The question for GeSn2N4 (I-42d) is at which pressure its band gap reaches 0.96 eV, within 0.05 eV. We are answering it with revPBE calculations in VASP. The crystal structures were relaxed beforehand with PBE. For now, the set of settings we can run is limited to 0, 4, 8 and 16 GPa.

We started at 16 GPa and got 1.44 eV. A value that is too high from the very end of the range narrows things down to one side. Our next run therefore used 4 GPa, and it returned 0.67 eV.

The linear estimate from the two most recent runs is about 8.5 GPa, so we went to the nearest available setting, 8 GPa. That gives 0.97 eV. We are now within the tolerance of the target, so no further runs are needed. In total the search took three runs.